Setting the pressure to reach a target minimum direct gap in ZrTeH2O6 (R-3)

This section finds the pressure that gives ZrTeH2O6 (R-3) a minimum direct gap of 5.549 eV, within 0.030 eV. All runs used GLLB-SC as implemented in GPAW 26.7.0. We took the structures from earlier relaxations with r2SCAN. Only 0, 4, 8 and 16 GPa are available as settings for the runs.

We started at 0 GPa. This gives 5.381 eV. The result of the first run was too low. That run used a setting at the end of the range, so only one side was left to search. With 8 GPa, the value was 5.748 eV. A straight line through the last two runs points to about 3.7 GPa. The run at 4 GPa, the nearest setting, gives 5.568 eV. This is within the tolerance, and the search ends.